Among 9 crystals that contain bromine, we search for one with an effective hole mass of 0.6 mₑ within 0.1 mₑ, calculating each candidate separately with PBEsol in VASP.

Earlier calculations give the following values of minimum direct gap for the candidates.

\begin{tabular}{lrr}
\hline
candidate & structure & minimum direct gap (eV) \\
\hline
Cu2IBr & R3m & 0.6 \\
Li5BrCl4 & R-3m & 5.1 \\
Cs2Al2Br3Cl3 & Fmm2 & 1.9 \\
Rb3Ge3I6Br2Cl & Cm & 0.5 \\
Tl2SnPbIBr5 & Pmmm & 0.5 \\
Mg2PBr & P-6m2 & 0.8 \\
Cs2NaBiBr6 & Fm-3m & 3.2 \\
Cs2CdPbBr6 & P4/mmm & 1.9 \\
CsPbIBrCl & Pmmm & 1.3 \\
\hline
\end{tabular}

To guide the choice, we use a trend from earlier results for crystals that contain bromine: those with a larger minimum direct gap mostly have a larger effective hole mass. For Rb3Ge3I6Br2Cl, the first candidate, the result is 0.1 mₑ. As the value falls short of the target, the next candidate should have a larger minimum direct gap. This is Cs2Al2Br3Cl3, at 1.9 eV, which gives 0.7 mₑ. That result matches the target of 0.6 mₑ, and the search stops after two runs.